Which biaxial strain in the (0001) plane gives Ge3N4 (P6_3/m) a minimum direct gap of 1.672 eV, within 0.050 eV? We find out by calculation with WC in SIESTA. These calculations use structures that were relaxed with PBE. Only the settings 0, +1, +2 and +3 % are open to us.

The search starts at +1 %, which gives 1.536 eV. The value lies below the target. One point does not fix the direction. So we try 0 % next, which gives 1.778 eV. The target, 1.672 eV, falls between the results for 0 % and +1 %. These two settings are neighbours. Neither run comes within the tolerance. 0 % is closest, with 1.778 eV. Linear interpolation puts the target at about +0.4 %.